# A target Debye temperature among crystals that contain niobium

Among 12 crystals that contain niobium, the task is to find a crystal whose Debye temperature is 498.40 K to within 7.00 K. The Debye temperature is calculated with MACE-MPA-0, in MACE, candidate by candidate.

The candidates are listed below with their mean atomic mass, which is already known.

| candidate | structure | mean atomic mass (u) |
|---|---|---|
| Ba2NbRuO6 | Fm-3m | 56.46 |
| Nb2Co7 | C2/m | 66.48 |
| NbVCN | P3m1 | 42.47 |
| NbVBC | R3m | 41.67 |
| Nb4C3N | Fmm2 | 52.71 |
| TaNb3O8 | Cmmm | 48.97 |
| NbAl2SbO8 | Cm | 33.05 |
| NbAsO4 | Cmmm | 38.64 |
| NbCo2Rh | P4/mmm | 78.42 |
| TaNbAsP | P3m1 | 94.94 |
| Ta2NbVC2 | P3m1 | 88.30 |
| NbMo | Cmmm | 94.43 |

Earlier results for crystals that contain niobium show that those with a higher mean atomic mass mostly have a lower Debye temperature, which guides the choice. Starting with Ta2NbVC2, the calculated Debye temperature is 444.98 K. Too low, so the search moves to a lower mean atomic mass and takes NbCo2Rh, with 78.42 u. The result is 474.02 K. By a linear estimate, the target corresponds to a mean atomic mass of about 70.13 u. Of the remaining candidates, Nb2Co7 is closest at 66.48 u. Its result is 441.13 K. Nb2Co7 runs against the expected trend and moves away from the target. Other factors besides the mean atomic mass play a part. The search continues. As the value is below the target, Nb4C3N is chosen next for its lower mean atomic mass of 52.71 u. It yields 497.05 K. The result is close enough to the target, and the search among crystals stops here.